# Targeting a prescribed uniaxial stress of ZnCdSeS (Pmm2) via the strain along [001] under uniaxial stress

The target is a uniaxial stress of 1.2 GPa ± 0.1 GPa for ZnCdSeS (Pmm2). The strain along [001] under uniaxial stress is varied and each setting is evaluated with Stillinger-Weber in LAMMPS 22 Jul 2025. Calculations are available only at the following settings: -1.6, -0.8, +0.8 and +1.6 %.

The first run, at −0.8 %, gives −0.6 GPa. The current value is too low. Since more stretching needs more tensile stress, the next run uses +1.6 % and gives 1.2 GPa. This lies within the tolerance, and the search ends.